# Finding the strain along [11-20] under uniaxial stress that gives Li3Bi (P6_3/mmc) a chosen density

The task is to find the strain along [11-20] under uniaxial stress at which Li3Bi (P6_3/mmc) has a density of 4.842 g/cm³, give or take 0.005 g/cm³. We use LDA in GPAW 26.7.0 and try one setting after another. Only 0, +0.8, +1.6 and +2.4 % are available as settings for the runs, and any answer must be chosen from among them.

The first run is made at +0.8 % and gives a value of 4.809 g/cm³.
Because the current value is too low, we need to push it the other way. Here a basic physical fact helps: stretching a crystal usually lowers its density. Following it, we choose 0 % and obtain 4.839 g/cm³.
The result lies within the tolerance, which means the search is finished. Reaching 4.842 g/cm³ took two runs.